Task: find the biaxial strain in the (001) plane at which AgAuHg2 (Pmm2) has a mean nearest-neighbour distance of 2.9168 Å ± 0.0020 Å, using PET-OMAD-S in UPET 0.3.1. Only -2.25, -1.5, -0.75 and 0 % are available as settings for the runs.

The first run, at -1.5 %, gives 2.9059 Å. So far the result is too low, and stretching a crystal usually moves its atoms apart. The search therefore moves to 0 % and obtains 2.9262 Å.

The linear estimate from the last two runs is about -0.69 %, so the next run is at -0.75 %, the closest available setting: 2.9177 Å. The result is close enough to 2.9168 Å, and the search ends here.